Finding the biaxial strain in the (110) plane that gives PbSe (rock salt) a chosen strain normal to the plane

We want to know the biaxial strain in the (110) plane at which PbSe (rock salt) has a strain normal to the plane of -2.0 %, to within 0.2 %. The runs below were done with PET-OMAD-S in UPET 0.3.1. Keep in mind that runs exist for -2.4, -1.2, +1.2 and +2.4 % only.

The search begins with a run at +1.2 %. The result is -1.0 %. We know that a crystal that is stretched in a plane usually gets thinner across it. With the value too high, the next run uses +2.4 % and gives -2.0 %. The result lies within the tolerance, and no further runs are needed.